Finding the biaxial strain in the (11-20) plane at which AlInSbP (P3m1) has the desired mean nearest-neighbour distance

Calculations with PET-OMAD-S, run in UPET, are used to find the biaxial strain in the (11-20) plane that gives AlInSbP (P3m1) a mean nearest-neighbour distance of 2.493 Å within 0.001 Å. Calculations are possible at 0, +0.75, +1.5 and +2.25 % and at no other settings.

At 0 %, the first calculation yields 2.490 Å.

As stretching a crystal usually moves its atoms apart, and the present result is too low, the setting +1.5 % lies on the appropriate side. Its run gives 2.505 Å.

The target is bracketed by 0 % and +1.5 %. A run at +0.75 %, which lies between them, gives 2.497 Å.

The settings 0 % and +0.75 % are adjacent, and the target, 2.493 Å, falls between their results. Neither lies within the tolerance, so the search ends without a match. The nearest result is that of 0 %, 2.490 Å. Linear interpolation places the target at about +0.32 %.